## Finding a crystal with a wanted minimum direct gap among crystals that contain tin

We searched 10 crystals that contain tin for a minimum direct gap of 0.557 eV within 0.090 eV, calculating one candidate at a time with PBE+D3 in GPAW 26.7.0. The geometries come from an earlier PBE relaxation.

The known mean atomic mass of each candidate:

```
candidate	structure	mean atomic mass (u)
SnS2	I-42d	61
Si2GeSn3O12	P1	38
Si2GeSn3S12	P1	48
Si3SnO8	P2/m	28
ZnCdSnO4	Pmc2_1	51
GeSnSb4Te8	P1	121
SiGeSn2O8	P2/m	39
Mg4SiSnO8	P2/m	27
Ge2SnO6	C222	40
ZnSn2O5	Cmcm	48
```

For crystals that contain tin, earlier results mostly pair a higher mean atomic mass with a smaller minimum direct gap, and this guides the search.

Starting with Si3SnO8, the minimum direct gap comes out as 2.749 eV. Above the target, hence ZnCdSnO4 next, whose mean atomic mass of 51 u is higher. Result: 0.551 eV. That is within tolerance. This crystal is the one looked for, and the search ends.